Question: at which biaxial strain in the (110) plane does the in-plane stress of FeCo6Pt (P4/mmm) reach 3.015 GPa, within 0.700 GPa? Calculations with PBEsol in GPAW are used to answer it. The available settings are restricted to -1.5, -0.75, +0.75 and +1.5 %.

Starting point: -1.5 %, with a result of -7.110 GPa.

+0.75 % is chosen next because the value so far is too low and more stretching needs more tensile stress. It gives 3.350 GPa.

The result matches 3.015 GPa within the tolerance. The search ends here.

Between the runs, the interpolated setting for exactly 3.015 GPa is about +0.678 %.